Finding the right biaxial strain in the (010) plane for a chosen net spin moment per atom in Co8PdRu (P2/m)

The goal is a net spin moment per atom of 1.354 μB for Co8PdRu (P2/m), give or take 0.005 μB. The question is what biaxial strain in the (010) plane gets there. We use PBEsol calculations in the unnamed plane-wave code to find out. Runs were possible at a fixed set of settings only. These were -3, -2, -1 and 0 %.

A first calculation at -3 % gives 1.241 μB. A value that is too low at an end of the range leaves just one direction to go. So the search moves to -2 %. This run gives 1.283 μB. Draw a straight line through the last two points. It reaches the target near -0.3 %. At 0 %, the nearest option, the result is 1.351 μB. This is close enough to the target of 1.354 μB. The search stops after three runs.